In search of the right strain along the line at right angles to a shortest lattice vector under uniaxial stress: the band gap of WTe2 (single layer)

Calculations with PW91, performed in VASP, are used to locate the strain along the line at right angles to a shortest lattice vector under uniaxial stress at which WTe2 (single layer) has a band gap of 1.084 eV, within 0.007 eV. Calculations are available only at the following settings: -1.6, -0.8, 0, +0.8 and +1.6 %.

A first calculation at 0 % yields 1.046 eV. The result is too low. To learn which way the value moves, a second calculation is made at +0.8 %, which returns 1.013 eV. The two latest results, joined by a straight line, suggest about -0.92 %. At -0.8 %, the closest available value, the calculation gives 1.080 eV. With this result inside the tolerance, the search is complete after three runs.